Using Quantum ESPRESSO with PBEsol, a series of runs for LiAlO2 (R-3m) was made to locate the biaxial strain in the (0001) plane that gives an in-plane stress of -9.2 GPa to within 1.0 GPa. Runs are restricted to -2.4, -1.2, +1.2 and +2.4 %.

A value of 5.7 GPa is obtained in the first run, at +1.2 %.

Because more stretching needs more tensile stress, a result that is too high points to -2.4 % as the next setting. That run gives -13.1 GPa.

The linear estimate based on the last two runs is about -1.7 %. Running at the nearest available setting, -1.2 %, yields -6.2 GPa.

The settings -2.4 % and -1.2 % are neighbours among those available, and the target of -9.2 GPa lies between their results. Neither result is within the tolerance, however. The closer of the two is -1.2 %, with -6.2 GPa, and a straight line between the two results reaches -9.2 GPa at about -1.7 %.